Problem: which of 9 crystals that contain nitrogen has a mean nearest-neighbour distance of 2.140 Å, within 0.007 Å? The mean nearest-neighbour distance is calculated for one candidate at a time with MACE-MPA-0 in MACE.

The mean atomic mass of each candidate is already known and listed below.

```
candidate          mean atomic mass (u)
TiV2W3N6 (Imm2)                      65
HfTi4N5 (I4/m)                       44
Ni8CN (P4/mmm)                       50
TiNb2MoN4 (P-3m1)                    48
Ta3Mo3N4 (P4mm)                      89
HfTi2CN2 (Immm)                      52
MgSiN2 (P3m1)                        20
HfTiN2 (P4/mmm)                      64
NbVN2 (Pmm2)                         43
```

For crystals that contain nitrogen, a higher mean atomic mass mostly goes with a larger mean nearest-neighbour distance, as earlier results show. We use this to choose.

We begin with TiNb2MoN4 and obtain 2.177 Å.

To bring the value down, NbVN2 is calculated (mean atomic mass 43 u, lower): 2.143 Å.

That result matches the target of 2.140 Å, and the search stops after two runs.